### Finding the pressure that gives ZnPt (P4/mmm) a chosen lattice parameter a

At what pressure does the lattice parameter a of ZnPt (P4/mmm) come to 2.8621 Å, within 0.0010 Å? Calculations with r2SCAN in GPAW answer this. The available settings are limited to 0, 2.5, 5 and 7.5 GPa.

Our first try is at 7.5 GPa, which gives 2.8339 Å. Our current value is too low, and pressure usually shortens the lattice parameters. The search therefore moves to 2.5 GPa, which gives 2.8524 Å. Drawing a straight line through the last two results, we expect the target near -0.1 GPa. We take the closest available setting, 0 GPa, and get 2.8627 Å. That is within the tolerance, so the search ends here.

To close this part, the table below shows each of the runs in turn, in the order they were made.

```
pressure (GPa)   a (Å)
7.5             2.8339
2.5             2.8524
0               2.8627
```